**Screening of crystals that contain arsenic for a target mean nearest-neighbour distance**

The mean nearest-neighbour distance of 10 crystals that contain arsenic is computed candidate by candidate at the MACE-MPA-0+D3(BJ) level in MACE 0.3.16 until a value of 2.3800 Å within 0.0400 Å is obtained.

The following table gives the mean atomic mass of each candidate, which is known in advance.

| candidate | structure | mean atomic mass (u) |
|---|---|---|
| In6SbAs2P3 | Cm | 87.79 |
| GaAl3As4 | Cc | 56.29 |
| Mg3AsP | P-42m | 35.76 |
| Al3In3Sb4As2 | Cm | 88.52 |
| In6SbAsP4 | Cm | 84.12 |
| As2Te3 | C2/m | 106.53 |
| GaB3AsN3 | Pmm2 | 27.39 |
| As2Se3 | C2/m | 77.35 |
| B4AsN3 | P-6m2 | 20.02 |
| Al2AsP | Cm | 39.96 |

Candidates are selected on the basis that, for crystals that contain arsenic, earlier results mostly link a higher mean atomic mass with a larger mean nearest-neighbour distance.

1. The search begins with B4AsN3, for which a mean nearest-neighbour distance of 1.6276 Å is calculated.
2. The value falls short of the target, so a candidate with a higher mean atomic mass is chosen. For As2Se3 (77.35 u), 2.5390 Å is obtained.
3. A lower mean atomic mass is sought next because the value is too high, and GaAl3As4, with a mean atomic mass of 56.29 u, gives 2.4522 Å.
4. A straight line through the last two results places the target at a mean atomic mass of about 38.77 u. Of the remaining candidates, Al2AsP (39.96 u) lies closest and gives 2.3784 Å.

The target of 2.3800 Å is thus met by this crystal, and no further candidates were examined.